At which share of Cd replaced by Mg does the maximum zone-centre vibration frequency of CdS (rock salt) come to 246 cm⁻¹, within 3 cm⁻¹? Calculations with PBE in Quantum ESPRESSO answer this. The data set covers 0, 25, 50, 75 and 100 % and no intermediate settings.

The first run, at 75 %, gives 275 cm⁻¹. The value is above the target. With only one run, the direction is not yet known, so 25 % is tried next and gives 246 cm⁻¹. Since this lies within the tolerance of the target, no further runs are needed.